# Selection by electron affinity from films that contain lithium

I ask which of 14 films that contain lithium has an electron affinity of 2.2 eV, within 0.1 eV, and calculate the electron affinity for one candidate at a time with PBE in CP2K 2026.2. Before these calculations I relaxed the crystal structures with a different method, PBEsol. I list the band gap of each candidate as found in earlier calculations.

| candidate | crystal structure | film | band gap (eV) |
|---|---|---|---|
| LiBr(10-10) | wurtzite | 7.2 Å | 5.0 |
| CaLi2GeO4(100) | I-42m | 12.8 Å | 3.6 |
| BaLiTeF(100) | P4/nmm | 8.9 Å | 2.0 |
| LiAsSe2(110) | C2/m | 10.8 Å | 0.5 |
| NaLiCl2(110) | P4/mmm | 8.1 Å | 5.4 |
| Li2HCl(11-20) | R-3m | 5.0 Å | 3.4 |
| LiAlO2(001) | P4_12_12 | 9.4 Å | 3.8 |
| LiGeBO4(100) | I-4 | 11.3 Å | 3.5 |
| Li3Mg4CuN4(101) | – | 12 Å, Cu at the surface | 1.3 |
| LiAlS2(11-20) | P3m1 | 9.4 Å | 2.3 |
| LiGaO2(11-20) | R-3m | 5.8 Å | 2.6 |
| CaLi4MgSi2(11-20) | R3m | 6.7 Å | 0.2 |
| LiBiO3(11-20) | R-3c | 8.1 Å | 0.1 |
| Li4BrCl3(010) | C2/m | 7.3 Å | 4.9 |

Earlier results for films that contain lithium show that those with a larger band gap mostly have a smaller electron affinity, and I use this to guide the choice.

I start with BaLiTeF(100) and obtain 1.9 eV. That is too low, so I turn to a crystal with a smaller band gap: Li3Mg4CuN4(101), whose band gap is 1.3 eV. It gives 2.2 eV. This crystal fits 2.2 eV, and it ends the search after two runs.